# Dependence of the mean nearest-neighbour distance of Ni2SiGe (P2_1/m) on pressure

This section determines the pressure at which the mean nearest-neighbour distance of Ni2SiGe (P2_1/m) reaches 2.3383 Å, within 0.0010 Å. The question is answered by calculations with RPBE in SIESTA. The set of permitted settings comprises 0, 2, 4, 6 and 8 GPa and nothing beyond these.

The first run, at 0 GPa, gives 2.3463 Å. The result so far is too high. The relation that pressure usually brings the atoms closer together determines the side on which the search continues, and the calculation at 4 GPa yields 2.3307 Å. According to a linear estimate from the last two runs, the target lies at about 2.1 GPa. The calculation is carried out at 2 GPa, the nearest available setting, and produces 2.3386 Å. The target is thereby reached within the tolerance, and the search closes after three runs.